Which of 15 crystals that contain hafnium has a volume per atom of 12.807 Å³, within 0.500 Å³? The volume per atom is calculated with SevenNet-0 in SevenNet 0.13.0, one candidate at a time. The following table lists the known mean atomic mass of each candidate:

```
candidate   structure  mean atomic mass (u)
HfTiSiGeO8       Imm2                    38
HfNb2VN4         P2/m                    59
HfW3Mo2N6       P-3m1                    84
SrHfZn2        P4/mmm                    99
Zr3Hf2VN6          C2                    64
HfTaN2           P3m1                    97
HfTiSe4            Pm                    90
KHf2BiO6       P4/mmm                    70
HfCd2PbO6        I4/m                    71
SrHfSnPbO6     P4/mmm                    69
BaSrHfSnO6       Pmmm                    62
HfNi3        P6_3/mmc                    89
Zr4HfP3C2        R-3m                    66
HfTi2WO8           Pm                    49
HfSn3O8          Cmmm                    55
```

For crystals that contain hafnium, the mean atomic mass and the volume per atom tend to rise together. Earlier results show that a higher mean atomic mass mostly means a larger volume per atom. The search follows that hint.

The search opens with HfTaN2. Its volume per atom is 13.965 Å³. That is too high, so the next candidate should have a lower mean atomic mass. The choice is HfTiSe4, whose mean atomic mass is 90 u. It gives 22.118 Å³. With HfTiSe4, the value went the wrong way. The mean atomic mass clearly does not tell the whole story. We continue. Being above the target, this calls for a lower mean atomic mass. HfTi2WO8, at 49 u, gives 11.624 Å³. Following a straight line through the last two points leads to a mean atomic mass of about 54 u. Among the remaining crystals, HfSn3O8 is closest, at 55 u. It yields 12.646 Å³. This crystal matches 12.807 Å³ closely enough. The search is over.